# Adjusting the biaxial strain in the (0001) plane to reach a required density of MoTeSe (P-6m2)

For MoTeSe (P-6m2), the biaxial strain in the (0001) plane is sought at which the density comes to 7.119 g/cm³ (within 0.010 g/cm³). Calculations with rev-vdW-DF2 in Quantum ESPRESSO were used for this. The available settings are limited to 0, +0.75, +1.5 and +2.25 %.

The first run, at 0 %, gives 7.279 g/cm³. The value so far is too high. Since stretching a crystal usually lowers its density, the next run uses +0.75 %, which gives 7.193 g/cm³. The linear estimate based on the last two points is about +1.40 %. Since +1.5 % is the nearest setting that can be used, it was run next and yields 7.114 g/cm³. The target of 7.119 g/cm³ is thus met within tolerance, and the search stops here.

Each of the runs discussed above is collected in the table that follows, ordered as they were run.

| strain (%) | density (g/cm³) |
|---|---|
| 0 | 7.279 |
| 0.75 | 7.193 |
| 1.5 | 7.114 |